The search covers 9 crystals that contain nickel. Its aim is a longitudinal speed of sound of 5.664 km/s, within 0.060 km/s. Each step is one calculation with PET-OMat-S in UPET. The table gives the known mean atomic mass for every candidate.

| candidate | mean atomic mass (u) |
|---|---|
| Co2NiCu (P3m1) | 60.03 |
| Co2NiPt (P3m1) | 92.91 |
| Al5NiRu (R3m) | 42.10 |
| Fe2NiPt (P4/mmm) | 91.37 |
| MnFe2Ni3 (P2/m) | 57.12 |
| Al5Ni (P2/m) | 32.27 |
| Co2NiPd (Pmm2) | 70.74 |
| In3NiCu (P3m1) | 93.34 |
| ZnCr4NiSe8 (F-43m) | 68.84 |

Earlier results for crystals that contain nickel show a trend. Those with a higher mean atomic mass mostly have a lower longitudinal speed of sound. This guides the choice of candidate.

The calculation for In3NiCu comes first. Its longitudinal speed of sound is 3.787 km/s. This is below the target. The next candidate should have a lower mean atomic mass. The choice is Al5NiRu (42.10 u), which gives 5.844 km/s. The target is lower. Hence MnFe2Ni3 is tried, whose mean atomic mass is higher at 57.12 u. Its value is 5.008 km/s. The search ends without a match. The results so far and the rule that guided the search place the wanted mean atomic mass between 42.10 u and 57.12 u. No untried candidate has a mean atomic mass in that range. The closest result was that of Al5NiRu, at 5.844 km/s.